The biaxial strain in the (0001) plane is varied for GeSb2Te4 (R-3m). The aim is a volume per atom of 28.62 Å³, with a tolerance of 0.02 Å³. VASP computes each run with PBEsol. The search is limited to the settings -1, -0.5, 0, +0.5 and +1 %.

The first run is at 0 %. It gives 28.86 Å³. The value so far is too high. We know that stretching a crystal usually gives it more volume. The next setting is therefore −0.5 %. It gives 28.74 Å³. The linear estimate from the last two runs is about −1.00 %. We run the nearest setting, −1 %. The result is 28.62 Å³. This is within the tolerance. The search ends.